## Which of the crystals of space group Pm-3m that contain oxygen has the wanted transverse speed of sound?

We search 9 crystals of space group Pm-3m that contain oxygen for a crystal whose transverse speed of sound is 2.061 km/s to within 0.080 km/s. Each candidate is calculated separately with MACE-MPA-0, using MACE.

We already have the mean atomic mass for each crystal, as follows.

| candidate | mean atomic mass (u) |
|---|---|
| Ba3SnO | 109.34 |
| Sr3SnO | 79.51 |
| Yb4SO3 | 96.53 |
| MgCd3O4 | 53.19 |
| Ba3EuO4 | 78.49 |
| Mg3CdO4 | 31.17 |
| Eu3CoO4 | 72.35 |
| Sc3InO | 53.14 |
| Ca4SeO3 | 35.91 |

Earlier results for crystals of space group Pm-3m that contain oxygen show that those with a higher mean atomic mass mostly have a lower transverse speed of sound, and we use this to guide the choice.

First, Eu3CoO4 is calculated, with a result of 2.783 km/s. Since the result is above the target, the next candidate should have a higher mean atomic mass. We choose Yb4SO3 (96.53 u), which gives 2.153 km/s. We next take Ba3SnO, whose mean atomic mass of 109.34 u is closest to the linear estimate of 100.06 u from the last two results. It gives 2.100 km/s. That is within the tolerance, so the search ends with this crystal.